Band gap of MgZnAl3GaO8 (R3m) as a function of biaxial strain in the (0001) plane: locating a target value

For MgZnAl3GaO8 (R3m), the biaxial strain in the (0001) plane is sought at which the band gap equals 5.919 eV within 0.020 eV. The search uses HSE06@PBE as implemented in GPAW. Structural relaxation was carried out separately, with PBEsol, before the present calculations were run. The set of permitted settings is limited to -1.6, -0.8, 0, +0.8 and +1.6 %, and any run must use one of these.

At 0 %, the starting point, the result is 5.807 eV.

Since the result falls short of the target and one run alone cannot indicate the direction, a second run at +1.6 % is made. This gives 5.539 eV.

The last two points, joined by a straight line, meet the target at around -0.67 %. Taking the nearest available setting, -0.8 %, the result is 5.865 eV.

Still short of the target, though heading the right way, so the next run goes on to -1.6 %. The result is 5.913 eV.

The target is reached to within tolerance, and the search ends.